Screening crystals of space group P-4m2 by band gap

Target: a band gap of 0.581 eV, within 0.100 eV. The candidates are 14 crystals of space group P-4m2. We run HSE06 calculations in VASP, one crystal after another. All calculations start from structures relaxed with PBE. For all candidates, the mean atomic mass is known in advance:

| candidate | mean atomic mass (u) |
|---|---|
| ZrTiO4 | 33.8 |
| Sc2In2CdHgC4 | 68.1 |
| Cd2SeS | 84.0 |
| GeSnC14 | 22.5 |
| YNbO4 | 41.0 |
| AlBAs2 | 46.9 |
| Ga2In4Sb3As3 | 99.1 |
| Zn2SeS | 60.4 |
| Hg2SeS | 128.1 |
| Ba2PbP2 | 108.8 |
| HfTiS4 | 59.1 |
| KLiPbN2 | 56.3 |
| HfTi3O8 | 37.5 |
| AlBSb2 | 70.3 |

We pick candidates using earlier results for crystals of space group P-4m2. In that group, a higher mean atomic mass mostly means a smaller band gap.

We start with Sc2In2CdHgC4. The result is 0.876 eV.

This is too high. So we pick a crystal with a higher mean atomic mass: AlBSb2, at 70.3 u. It gives 0.548 eV.

This is the crystal the search was after. It took two runs to find it.